Target: film height of NbMoS4 (single layer) equal to 3.110 Å (tolerance 0.005 Å). Varied: biaxial strain in its plane. Method: PET-OMat-S, UPET. Runs exist for -2, -1, 0, +1 and +2 % only. Other settings are not covered.

A first calculation at 0 % gives 3.157 Å. The result is too high. A second point at -2 % is needed to establish the direction. It gives 3.209 Å. The last two runs, joined by a straight line, give an estimate of +1.8 %. At +2 %, the nearest setting available, the result is 3.110 Å. The result matches 3.110 Å within the tolerance. The search ends after three runs.